Our task is to find, among 15 tantalum-doped crystals that contain oxygen, a crystal with a maximum gap near the Fermi level of 1.22 eV, within 0.10 eV. Each candidate gets its own PBE calculation in VASP 6.6.1. The table below collects the change in volume per atom of each candidate, as earlier calculations give it.

```
candidate	crystal structure	defect	change in volume (%)
ZnSnO3	R3c	Ta-doped, cell of 40 atoms	0.93
ZrSiO4	I4_1/a	Ta-doped, cell of 24 atoms	-1.28
Mg2Zr3O8	P6_3mc	Ta-doped, cell of 26 atoms	-0.73
Ba3SrNb2O9	P-3m1	Ta-doped, cell of 30 atoms	-0.12
ZrHf3O8	I-42m	Ta-doped, cell of 48 atoms	-0.08
NbO2	I4_1/a	Ta-doped, cell of 24 atoms	0.06
SrZrO3	cubic perovskite	Ta-doped, cell of 40 atoms	-0.95
BaTiO3	R3m	Ta-doped, cell of 35 atoms	-1.41
WMoO6	P4mm	Ta-doped, −1.5% biaxial strain in the (001) plane, cell of 32 atoms	0.92
W3MoO12	P4mm	Ta-doped, cell of 32 atoms	0.80
HfWO5	Pmma	Ta-doped, cell of 28 atoms	1.53
KNbO3	R3m	Ta-doped, cell of 35 atoms	-0.35
Hf2TiVO8	Pm	Ta-doped, cell of 24 atoms	0.23
MgZnW2O8	P2	Ta-doped, cell of 24 atoms	0.91
K2NbBiO6	Fm-3m	Ta-doped, cell of 40 atoms	-0.01
```

Among tantalum-doped crystals that contain oxygen, a larger change in volume per atom mostly goes with a smaller maximum gap near the Fermi level, judging by earlier results. That guides our choice here.

1. Our first calculation, for Ta-doped Hf2TiVO8, gives a maximum gap near the Fermi level of 2.30 eV.
2. Too high. We move to a larger change in volume per atom and take Ta-doped ZnSnO3, whose change in volume per atom is 0.93 %. It gives 1.25 eV.

So this is the crystal we are looking for, and we stop after two runs.